Setting the lattice parameter a of CaGa2 (P6_3/mmc) by varying the pressure

The pressure at which the lattice parameter a of CaGa2 (P6_3/mmc) reaches 4.4917 Å, within 0.0020 Å, is sought by calculations with PBE in the unnamed code. Calculations are available for 0, 0.5, 1 and 2 GPa only.

The search is started at 0 GPa, which gives 4.5028 Å. So far the value is too high. 0.5 GPa is tried next, since pressure usually shortens the lattice parameters. It gives 4.4911 Å.

The target is thus met within the tolerance after two runs. For exactly 4.4917 Å, interpolation between the runs suggests a setting of about 0.474 GPa.